**Picking one of the crystals that contain magnesium by its formation energy**

The task is to find, among 11 crystals that contain magnesium, a crystal with a formation energy of -0.2494 eV/atom give or take 0.0600 eV/atom. We work through the candidates one by one, using PBE+D3(BJ) in GPAW 26.7.0. From earlier calculations, we already know the volume per atom of each candidate. The table below lists these values.

| candidate | structure | volume per atom (Å³) |
|---|---|---|
| MgB2Br8 | P-3m1 | 30.29 |
| Mg2ZrGeO6 | Pmm2 | 12.86 |
| MgSnO2 | Pmm2 | 16.24 |
| SrMgSi | P-6m2 | 26.76 |
| MgCdPI | P3m1 | 30.39 |
| MgSnO2 | I4mm | 16.97 |
| MgAlSe2I | P2/m | 26.70 |
| Mg2AsBr | P3m1 | 25.89 |
| MgHg2SeS2 | I-4m2 | 25.73 |
| MgSnAs2 | R3m | 27.36 |
| MgSn3O4 | I4mm | 16.89 |

Earlier results show that, for crystals that contain magnesium, the formation energy is mostly higher where the volume per atom is larger. This is the rule we use to pick candidates.

1. First up is MgSn3O4. Its formation energy is -1.5696 eV/atom.
2. We are too low, which points to a crystal with a larger volume per atom. With 27.36 Å³, MgSnAs2 fits, and it gives -0.2135 eV/atom.

This crystal matches the target of -0.2494 eV/atom, so the search ends after two runs.